Calculations with Tersoff, run in LAMMPS 22 Jul 2025, are used here to find the strain along [1-100] under uniaxial stress that brings the volume per atom of Si3Ge5 (P3m1) to 21.495 Å³ within 0.020 Å³. Not every setting is open to calculation. Runs can be carried out at -0.8, 0, +0.8 and +1.6 % only.

The search opens at 0 %, with a result of 21.600 Å³.
It is well established that stretching a crystal usually gives it more volume. Given that the current value is too high, -0.8 % is the natural next choice, and it yields 21.501 Å³.
That meets the target within the tolerance, so no further runs are needed.